### Searching over the pressure for a target mean nearest-neighbour distance in GeSb2S4 (R3m)

This section shows how the pressure needed for a mean nearest-neighbour distance of 2.6589 Å in GeSb2S4 (R3m) can be found by calculation. We accept a deviation of 0.0040 Å and use rVV10 in Quantum ESPRESSO 7.5. The calculations can be carried out only at the following settings: 0, 1.5, 3 and 6 GPa.

We begin at 0 GPa and obtain 2.6918 Å. The value so far is too high. We know that pressure usually brings the atoms closer together, so the next setting to try is 3 GPa. It gives 2.6674 Å.

We moved the right way, but not far enough. The next run is therefore at 6 GPa, further on, and gives 2.6456 Å. This search finds no suitable setting. The target of 2.6589 Å lies between the results of the neighbouring settings 3 GPa and 6 GPa, and both are outside the tolerance. The result of 3 GPa, 2.6674 Å, is the closer one. If we draw a straight line between the two results, it reaches the target at about 4.2 GPa.